The search seeks, among 12 crystals of space group P3m1, one with a minimum direct gap of 1.02 eV to within 0.07 eV, calculating each candidate in turn with LDA in CP2K. Structures had previously been relaxed with PBEsol.

The mean atomic mass of each candidate is already known:

| candidate | mean atomic mass (u) |
|---|---|
| Zn2Cd2SeS3 | 66.3 |
| MgZn2S3 | 41.9 |
| GaIn2BN4 | 45.8 |
| Al2GaP3 | 36.1 |
| AlGa2BN4 | 29.2 |
| B2PN | 16.7 |
| Si11Ge | 31.8 |
| AlIn2N3 | 49.8 |
| YAl4InN6 | 33.0 |
| YSc2Ga3N6 | 39.3 |
| ScGa4BN6 | 34.9 |
| Si2Ge | 42.9 |

Candidates are selected according to a trend among crystals of space group P3m1: earlier results show that a higher mean atomic mass mostly goes with a smaller minimum direct gap. The first candidate, AlGa2BN4, gives a minimum direct gap of 2.95 eV. The value is too high. Zn2Cd2SeS3 is calculated next, because its mean atomic mass of 66.3 u is higher. The result is 0.94 eV. To raise the result, GaIn2BN4, with a lower mean atomic mass of 45.8 u, is calculated next: 0.48 eV. Contrary to the rule of thumb, GaIn2BN4 departs further from the target, showing that mean atomic mass does not decide alone. Since the value is too low, Al2GaP3 follows, with its lower mean atomic mass of 36.1 u. The result is 1.91 eV. A straight line through the last two results puts the target at a mean atomic mass of about 42.1 u. Of those left, MgZn2S3 comes nearest (41.9 u) and gives 2.07 eV. The value for MgZn2S3 runs against the expected trend, and mean atomic mass alone does not determine the outcome. To lower the result, Si2Ge, with a higher mean atomic mass of 42.9 u, is calculated next: 1.03 eV. The search ends here, as this crystal fulfils the requirement.